# Finding a target density within crystals that contain vanadium

The search covers 10 crystals that contain vanadium. Goal: a density of 3.6 g/cm³, within 0.3 g/cm³. Each candidate is run separately with PET-OMAD-S in UPET. Each candidate comes with a known mean atomic mass, as follows:

```
candidate  structure  mean atomic mass (u)
V2O5            C2/m                 25.98
Li2VCuS4       P-42m                 32.08
HfNb2VN4        P2/m                 58.91
V2PC        P6_3/mmc                 36.22
VWGe2           Pmm2                 95.01
ZrVWC3          P3m1                 60.34
TaV2RuCN3       P3m1                 54.74
VWSn2S8         C2/m                 60.72
YVO4          I4_1/a                 33.97
Nb3V3GaGe         R3                 71.74
```

Earlier results for crystals that contain vanadium show that a higher mean atomic mass mostly goes with a higher density. This guides the choice.

First up: V2PC. Result: 5.6 g/cm³.

Too high. A crystal with a lower mean atomic mass comes next: V2O5, at 25.98 u. It gives 3.4 g/cm³.

Done in two runs: this crystal is the one that was looked for.